**Searching crystals that contain indium for a chosen Debye temperature**

Here the question is which of 16 crystals that contain indium reaches a Debye temperature of 190.09 K, within 10.00 K. We answer it by calculating one candidate after another with PET-OMat-S in UPET 0.3.1. The table below lists the mean atomic mass of each candidate, which is already known.

| candidate | structure | mean atomic mass (u) |
|---|---|---|
| AlIn6Sb4P3 | R3m | 92.6 |
| AlGa2In2N5 | I-4m2 | 46.6 |
| Al2InAs2N | I-4m2 | 55.4 |
| Al2GaIn3N6 | P3m1 | 46.0 |
| In5Ni2Ag2Bi | P3m1 | 111.6 |
| InAgAu | half-Heusler | 139.9 |
| VInGeC | R3m | 62.6 |
| InCuSe2 | I-42d | 84.1 |
| YIn2Ru3 | P6/mmm | 103.6 |
| GaInP2 | P3m1 | 61.6 |
| Y3Al2InN6 | P31m | 43.3 |
| In4CuPd | P4/mmm | 104.9 |
| AlInAs2 | P3m1 | 72.9 |
| Al3In5Sb6AsP | Pm | 93.2 |
| GaIn3N4 | Amm2 | 58.8 |
| In3Co2Ni | P-3m1 | 86.8 |

Earlier results for crystals that contain indium show that those with a higher mean atomic mass mostly have a lower Debye temperature, and this guides the choice of the next candidate. First in line is AlInAs2, with a calculated Debye temperature of 287.31 K. The value lies above the target, and Al3In5Sb6AsP, with a higher mean atomic mass of 93.2 u, comes next. The calculation yields 227.35 K. The linear estimate from the two latest results points to a mean atomic mass near 105.8 u. The closest remaining candidate is In4CuPd, at 104.9 u, which yields 196.94 K. This meets the target of 190.09 K, so this crystal is the one sought.